This section determines the biaxial strain in the (10-10) plane at which the band gap of Mg3Cd3Te5Se (P3m1) reaches 1.10 eV, within 0.01 eV. The question is answered by calculations with r2SCAN in VASP 6.6.1. Only the settings 0, +1.2, +2.4 and +3.6 % are accessible to calculation.

A first calculation is carried out at +2.4 % and returns 1.00 eV. As the value is too low and the direction of change is not yet known, a second run at +3.6 % is performed, with a result of 0.91 eV. The last two runs, joined by a straight line, indicate the target at roughly +1.1 %. The closest setting that can be used is +1.2 %, where the result is 1.10 eV. The value falls within the accepted tolerance, which brings the search to an end after three runs.